The aim here is to find the strain along [1-100] under uniaxial stress at which the density of WMoTe4 (P-6m2) reaches 8.167 g/cm³, within 0.007 g/cm³. The calculations use rVV10 in VASP 6.6.1. The settings available for the runs were -1.6, -0.8, 0, +0.8 and +1.6 %, and no others.

The first run, at +1.6 %, gives 8.097 g/cm³. The value so far is too low. Since stretching a crystal usually lowers its density, the next setting should lie on the side that corrects this, so we try +0.8 %, which gives 8.134 g/cm³. Drawing a straight line through the last two results, we expect the target at about +0.09 %. The nearest setting we can use is 0 %. It gives 8.171 g/cm³. Since the result now agrees with the target within the tolerance, no further runs are needed.